Among 11 films with (010) faces that contain chlorine, an ionisation energy of 5.3 eV, within 0.2 eV, is sought. Each candidate is calculated in turn with PBE in GPAW 26.7.0. Earlier calculations give the band gap for each candidate, as follows.

| candidate | crystal structure | film | band gap (eV) |
|---|---|---|---|
| CsGeBr2Cl(010) | Cm | 12.0 Å | 2.612 |
| Na3ScCl6(010) | P2_1/c | 3.6 Å | 2.270 |
| Cs3ClO(010) | Pnma | 4.5 Å | 1.138 |
| Y2Cl3(010) | C2/m | 7.7 Å | 0.209 |
| BaCl2(010) | Pnma | 4.7 Å | 5.732 |
| Na2MnCl4(010) | Pbam | 6.0 Å | 2.042 |
| Cs2BrCl(010) | C2/m | 10.2 Å | 3.876 |
| GaCuAsCl(010) | Cc | 11.8 Å | 0.851 |
| BiSeCl(010) | Pnma | 6.2 Å | 1.493 |
| KCdCl3(010) | Pnma | 6.1 Å | 3.572 |
| Cu2ICl(010) | Pmc2_1 | 7.0 Å | 1.671 |

The choice is guided by earlier results for films with (010) faces that contain chlorine: a larger band gap usually comes with a higher ionisation energy.

CsGeBr2Cl(010) is calculated first and gives 5.9 eV. This is too high, so the next candidate has a smaller band gap: Na2MnCl4(010), with 2.042 eV. It gives 5.3 eV. This is within the tolerance, and the search stops at this crystal after two runs.